## Finding the strain along [0001] under uniaxial stress at which GaCuO2 (R-3m) reaches a target electronic permittivity

At which strain along [0001] under uniaxial stress does the electronic permittivity of GaCuO2 (R-3m) reach 6.015, within 0.005? This section answers the question with PBEsol calculations in the unnamed plane-wave code. Calculations are available only at -0.8, 0, +0.8 and +1.6 %.

At 0 %, the starting point, the value is 6.044. The result lies above the target. To find out which way to move, a second run is made at +0.8 %, giving 6.077. A straight line through the last two runs reaches the target at about -0.70 %. The nearest available setting is -0.8 %, which gives 6.012. The search ends at -0.8 % with a value of 6.012, which lies within the tolerance.